Screening crystals of space group R3m by density

There are 10 crystals of space group R3m to choose from. We want one whose density is 5.4 g/cm³, to within 0.2 g/cm³. The density is calculated for each candidate in turn, with VASP at the PBEsol level. Known values of mean atomic mass for the candidates:

```
candidate,mean atomic mass (u)
NiAgPI,81.11
EuO,83.98
Na2Li2SeS,28.48
AlGa6As3P4,56.71
ZrNbCN,52.54
ZrSi3GeSnN8,34.21
Cu2AgPt,107.51
Zn2GaCuSe4,72.49
Ga3BSb4,88.38
CuRuTeSe,92.80
```

For crystals of space group R3m, earlier results link mean atomic mass and density. A higher mean atomic mass usually means a higher density. The choice follows that link.

The search begins with Cu2AgPt, which gives 13.0 g/cm³.

Above target. The next choice is ZrSi3GeSnN8, with a lower mean atomic mass of 34.21 u. Its result is 5.5 g/cm³.

This is the crystal the search was after. It took two runs to find it.